Searching films that contain phosphorus for a target electron affinity

The electron affinity of 10 films that contain phosphorus is calculated one by one with PBEsol+D3(BJ) in GPAW until one comes within 0.04 eV of 3.51 eV. All structures used here had first been relaxed with PBE. The following table lists the band gap of each candidate, taken from earlier calculations.

| candidate | crystal structure | film | band gap (eV) |
|---|---|---|---|
| GaP(110) | zinc blende | 9.7 Å | 1.01 |
| Al4GaP5(100) | I-4 | 8.7 Å | 0.67 |
| GaInP2(100) | Pmn2_1 | 6.1 Å | 1.14 |
| Al3Ga2As3P2(100) | Imm2 | 8.0 Å | 1.17 |
| Al5GaAs4P2(010) | Cm | 18.0 Å | 0.92 |
| In2AsP(11-20) | R3m | 8.6 Å | 0.96 |
| Al2Ga3As3P2(100) | Imm2 | 6.0 Å | 0.37 |
| AlIn2As2P(010) | Cm | 4.2 Å | 1.83 |
| InP(10-10) | wurtzite | 14.6 Å | 0.79 |
| AlP(11-20) | wurtzite | 15.5 Å | 1.81 |

Since earlier results for films that contain phosphorus show that those with a larger band gap mostly have a smaller electron affinity, the band gap of each candidate offered a guide to where its electron affinity would lie.

For the first candidate, AlP(11-20), the calculated electron affinity is 3.89 eV. The result is too high. Turning to a larger band gap, the next candidate is AlIn2As2P(010) (1.83 eV), which gives 3.51 eV. With this, the search has found the crystal it was looking for after two runs.